## Selecting from crystals that contain phosphorus by Young's modulus

This search goes through 14 crystals that contain phosphorus to find a Young's modulus of 33.0 GPa, within 6.0 GPa. One candidate is calculated at a time, using PBE in the unnamed plane-wave code.

For each candidate, the volume per atom is already known from previous calculations. The table lists these values.

```
candidate          volume per atom (Å³)
Li2Zn2AsP (P-4m2)                  16.7
Hf2Si2PCl (P4mm)                   17.2
Al2AsP (Cm)                        22.1
Al3As2P (Imm2)                     22.6
AsPO4 (Cmcm)                       12.6
Ga3InAs2P2 (Fmm2)                  23.6
Cd3Sb2P4 (P-43m)                   27.1
AlBPN (P3m1)                       11.6
AlIn7As2P6 (C2)                    26.4
AlPO4 (I-4)                        16.1
RbPH2O4 (Fdd2)                     14.1
TiPN3 (Amm2)                       13.0
Al3InSb2P2 (Cm)                    26.5
Ga4In2As3P3 (Cm)                   24.0
```

In crystals that contain phosphorus, as earlier results show, the Young's modulus mostly falls as the volume per atom rises: a larger volume per atom goes with a lower Young's modulus. This guides the search.

1. The first calculation, for Ga3InAs2P2, gives 99.3 GPa.
2. The value lies above the target, so the next candidate needs a larger volume per atom. Cd3Sb2P4, with 27.1 Å³, gives 30.0 GPa.

That settles it: this is the crystal that was looked for.